# Pressure needed to reach a target density for Si2N2O (Cmc2_1)

Goal: find the pressure at which Si2N2O (Cmc2_1) has a density of 2.88 g/cm³ within 0.01 g/cm³, using AM05 calculations in SIESTA. Sampling is restricted to 0, 1.5, 3 and 6 GPa, with nothing in between.

Starting at 0 GPa yields 2.80 g/cm³.

So far the result is too low. Because pressure raises the density, the search turns to 3 GPa. The run there gives 2.88 g/cm³.

The target of 2.88 g/cm³ is met within the tolerance, and the search is complete after two runs.